For ZnSiN2 (R3m), the aim is a lattice parameter a of 3.043 Å within 0.002 Å, reached by varying the pressure. The runs use PBE+D3(BJ) in VASP 6.6.1. Calculations are available only at the settings 0, 3, 6 and 9 GPa.

Starting at 0 GPa, the calculation returns 3.060 Å. It is known that pressure usually shortens the lattice parameters. As the result so far is too high, the search moves to 3 GPa, where the value is 3.043 Å. This value lies within the tolerance of the target, so the search stops here.